Biaxial strain in the (11-20) plane as a control on the volume per atom of Zr2WMo3N6 (P3m1)

At which biaxial strain in the (11-20) plane would the volume per atom of Zr2WMo3N6 (P3m1) come to 11.084 Å³, within 0.030 Å³? We answered this with PET-OMat-S runs in UPET. Runs were possible only at -2, -1, 0, +1 and +2 %.

The first run, at -1 %, gave 10.669 Å³. Because stretching a crystal usually gives it more volume, and the value so far was too low, we moved to 0 %. It gave 10.794 Å³.

Following a straight line through the previous two runs to about +2.3 %, we ran at the nearest setting, +2 %, and obtained 11.085 Å³. The value was within the tolerance, which ended the search.